The task is to find, among 8 crystals that contain vanadium, a crystal whose mean nearest-neighbour distance is 1.8517 Å. A deviation of 0.0200 Å is allowed. The calculations use PBEsol in VASP 6.6.1, one crystal after another.

For every candidate we already know the mean atomic mass. The table gives it.

| candidate | structure | mean atomic mass (u) |
|---|---|---|
| VGaSe4 | Cmmm | 72.76 |
| VMoN | Imma | 53.63 |
| TaNbVC2N | Pm | 60.47 |
| TiVGe4 | F222 | 64.89 |
| VW | Fd-3m | 117.39 |
| MgVSbO6 | Cm | 32.56 |
| ZrVCN | R3m | 42.05 |
| V6HgGe | Pm-3 | 72.36 |

For crystals that contain vanadium, earlier results link the two properties: a higher mean atomic mass mostly comes with a larger mean nearest-neighbour distance. This tells us which candidate to try.

First we calculate TaNbVC2N. This gives 2.0689 Å. The value is above the target. The next candidate should have a lower mean atomic mass. We take ZrVCN, whose mean atomic mass is 42.05 u. The result is 2.1443 Å. The value for ZrVCN went away from the target. The mean atomic mass is clearly not the only factor. The search continues. We are too high. A crystal with a lower mean atomic mass should help. MgVSbO6 has 32.56 u and gives 1.8454 Å. This is the crystal sought. We found it after three runs.